This section seeks the strain along [001] under uniaxial stress at which MgF2 (rutile) attains a c-axis lattice thermal conductivity at 300 K of 31.78 W/(m K), to within 0.40 W/(m K), using PET-MAD-S 1.6 as implemented in UPET 0.3.1. Calculations are available only at -2, -1, 0, +1 and +2 %, so the answer can be given only in terms of these settings.

Starting at 0 %, the first run returns 29.98 W/(m K). With the value too low and only one point available, it is unclear which way the setting should move, so a further run is made at +1 %, where the result is 28.04 W/(m K). A linear estimate from the two latest runs gives about -0.9 % for the target, and the nearest available setting, -1 %, produces 31.86 W/(m K). With this value inside the tolerance, the search is complete, having taken three runs in total.